For SiC (P6_3mc), which biaxial strain in the (0001) plane brings the volume per atom to 10.56 Å³, give or take 0.03 Å³? We find out by running PET-MAD-S 1.6 in UPET 0.3.1. Keep in mind that the runs are limited to 0, +1, +2 and +3 %.

We start at 0 % and get 10.35 Å³.

So far the result is too low. We know that stretching a crystal usually gives it more volume. That points us to +1 %, and this run gives 10.54 Å³. That is within the tolerance, so the search ends here after two runs.